The task is to find the share of Sn replaced by Ge at which SiSn (zinc blende) has a Debye temperature of 304 K, within 6 K. Calculations with PET-OMAD-S in UPET provide the answer. You can run the calculation only at 0, 25, 50, 75 and 100 %.

A first calculation at 50 % gives 335 K. The value is above the target. A single run gives no direction, so you try 100 % next and get 409 K. Drawing a straight line through the last two results puts the target near 29 %. The run at 25 %, the nearest setting, gives 304 K. That meets the target within the tolerance. The search ends here, after three runs.